At which strain along [0001] under uniaxial stress does the density of Sc2O3 (R-3c) come to 3.985 g/cm³, to within 0.004 g/cm³? This question is addressed through PBEsol calculations carried out in VASP. The runs are restricted to -2, -1, 0, +1 and +2 %, and no other settings are available.

The initial run was made at 0 % and produced 3.957 g/cm³. The value obtained so far is too low. Since stretching a crystal usually lowers its density, the next run was made at -1 %, which gives 3.977 g/cm³. As the last step did not go far enough, though in the right direction, the next setting was -2 %. It produced 3.998 g/cm³. No setting was found. The settings -2 % and -1 % are neighbours, and their results enclose the target of 3.985 g/cm³, but each lies outside the tolerance. The result of -1 %, 3.977 g/cm³, is the closer one. By linear interpolation, the target corresponds to approximately -1.4 %.

For reference, all runs reported so far are summarised in the table below, in order of execution.

```
strain (%)  density (g/cm³)
0                     3.957
-1                    3.977
-2                    3.998
```